Finding a Debye temperature match among crystals that contain molybdenum

Which of 13 crystals that contain molybdenum has a Debye temperature of 570 K, within 10 K? Candidates are calculated one by one with SevenNet-l3i5 in SevenNet 0.13.0. Earlier calculations supply mean nearest-neighbour distance for all candidates, listed below.

```
candidate	structure	mean nearest-neighbour distance (Å)
VMo2C3	P-6m2	2.16
TaNbW5Mo	R3m	2.74
HfMoN2	P-3m1	2.25
Ta3Mo3C2N	P3	2.13
CoIrMo	Imma	2.54
TaMoSiC	R3m	2.29
Ga3WMo2O12	C2/m	1.95
NbMo3	P2/m	2.71
TiMo3CN3	P3m1	2.17
CoNiMoSi6	I4mm	2.36
HfWMo2N4	P2/m	2.20
TaNbMo2	P2/m	2.77
MoP2	C2/m	2.39
```

For crystals that contain molybdenum, a larger mean nearest-neighbour distance has mostly gone with a lower Debye temperature in earlier results. That trend steers the selection. Starting point CoIrMo, result 384 K. This lies below the target. A crystal with a smaller mean nearest-neighbour distance is tried next: VMo2C3, at 2.16 Å. The result is 703 K. From a linear estimate, the target lies at a mean nearest-neighbour distance of about 2.32 Å. TaMoSiC has 2.29 Å and yields 371 K. A straight line through the last two results puts the target at a mean nearest-neighbour distance of about 2.21 Å. Closest remaining: HfWMo2N4 (2.20 Å), giving 471 K. Result too low. Next candidate TiMo3CN3, mean nearest-neighbour distance 2.17 Å, smaller than before. Result 569 K. Match found after five runs: this is the crystal that was sought.